Which of 15 crystals that contain silicon has a Young's modulus of 189.6 GPa, within 10.0 GPa? The Young's modulus is calculated for one candidate at a time with rigid-ion Morse in LAMMPS 22 Jul 2025.

The table lists the mean nearest-neighbour distance of each candidate as obtained in earlier calculations.

<table>
<tr><th>candidate</th><th>structure</th><th>mean nearest-neighbour distance (Å)</th></tr>
<tr><td>TiSiO4</td><td>Pmc2_1</td><td>1.662</td></tr>
<tr><td>TiSiO4</td><td>C222_1</td><td>1.663</td></tr>
<tr><td>TiNi4SiO8</td><td>F-43m</td><td>1.810</td></tr>
<tr><td>TiSiO4</td><td>R-3m</td><td>1.675</td></tr>
<tr><td>Si2GeSnO8</td><td>P-1</td><td>1.825</td></tr>
<tr><td>Si2GeO6</td><td>C2</td><td>1.610</td></tr>
<tr><td>Mg2SiO4</td><td>spinel</td><td>1.769</td></tr>
<tr><td>SnSiO4</td><td>F-43m</td><td>1.662</td></tr>
<tr><td>SiGeO4</td><td>I-4m2</td><td>1.815</td></tr>
<tr><td>Sc2SiGeO7</td><td>Cm</td><td>1.731</td></tr>
<tr><td>Zn2SiO4</td><td>Pbam</td><td>1.860</td></tr>
<tr><td>ZnSiO3</td><td>R-3</td><td>1.752</td></tr>
<tr><td>Zr2TiSiO8</td><td>Cmm2</td><td>1.924</td></tr>
<tr><td>Mg3SiO5</td><td>P4/nmm</td><td>1.797</td></tr>
<tr><td>Ca2SiGeO6</td><td>Fm-3m</td><td>1.985</td></tr>
</table>

The choice is guided by earlier results for crystals that contain silicon, in which the Young's modulus is mostly higher where the mean nearest-neighbour distance is larger. The first candidate, ZnSiO3, gives a Young's modulus of 213.9 GPa. Too high, so the search turns to a smaller mean nearest-neighbour distance, choosing Sc2SiGeO7 (1.731 Å), which gives 184.7 GPa. This meets the target of 189.6 GPa within the tolerance, so the crystal is the one looked for.